Screening crystals that contain scandium for a specified band gap

For 14 crystals that contain scandium, the aim was to find one with a band gap of 4.683 eV, within 0.200 eV. The band gap was obtained one candidate at a time, with WC in GPAW. The calculations were done on structures that had previously been relaxed with PBEsol. Below, each candidate is given with its mean atomic mass, which was known in advance.

\begin{tabular}{lr}
\hline
candidate & mean atomic mass (u) \\
\hline
Sc2Hf2Al3 (P6/mmm) & 75.4 \\
Sc4ZnCdO8 (F-43m) & 34.7 \\
Sc2AlN3 (Immm) & 26.5 \\
Sc2ZnSnN4 (Pm) & 41.3 \\
YScAl2N4 (C2/m) & 30.5 \\
ScGaN2 (P3m1) & 35.7 \\
ScInCu2O4 (C2/m) & 43.9 \\
YScNb2O8 (P2) & 37.3 \\
YScGaAu (F-43m) & 100.1 \\
ScAlO3 (R3c) & 24.0 \\
Sc2GaIn3N6 (Cm) & 49.0 \\
ScCdSbS (R3m) & 77.8 \\
LaYScAlO6 (I-4) & 39.6 \\
ScAlGa2O6 (R-3) & 30.7 \\
\hline
\end{tabular}

For crystals that contain scandium, a higher mean atomic mass has been found in earlier results to go mostly with a smaller band gap. The choice was guided by this.

The first calculation was done for Sc2AlN3 and gave a band gap of 0.420 eV.

To bring the result up, ScAlO3 was taken next, as its mean atomic mass of 24.0 u is lower. It gave 4.697 eV.

This crystal is therefore the one that was looked for, and the search was ended there.